The task is to determine at which strain along [010] under uniaxial stress the volume per atom of Si2N2O (Cmc2_1) comes to 12.072 Å³ within 0.020 Å³. Each run is a PBE calculation in VASP. We are restricted to the settings -2.4, -1.2, 0, +1.2 and +2.4 %, and no other runs can be performed.

Our first run is made at 0 %, and it gives 12.175 Å³. So far the value is too high. Since stretching a crystal usually gives it more volume, the next setting should lie on the side that corrects this, and we therefore try -2.4 %, which gives 11.966 Å³. From a linear estimate through the last two runs, the target should lie near -1.2 %. The closest setting on offer is -1.2 %, which gives 12.073 Å³. That is close enough to 12.072 Å³ to meet the tolerance, and the search is therefore finished.